# Finding the strain along [110] under uniaxial stress that gives Ca2SiO4 (I4/mmm) a target minimum optical phonon frequency

At which strain along [110] under uniaxial stress does the minimum optical phonon frequency of Ca2SiO4 (I4/mmm) come to 192 cm⁻¹, within 1 cm⁻¹? To answer this, r2SCAN+D4 calculations are run in the unnamed plane-wave code at several settings. Only the settings 0, +0.8, +1.6 and +2.4 % can be computed.

Starting at 0 %, the calculation returns 204 cm⁻¹. With the first run at the edge of the available settings already too high, the search can only continue in one direction. It proceeds to +0.8 %, where the result is 198 cm⁻¹. The last two results define a straight line that reaches the target at about +1.60 %. Since the closest setting available is +1.6 %, the next run uses it and gives 192 cm⁻¹. With this result inside the tolerance, the workflow stops, having used three runs in total.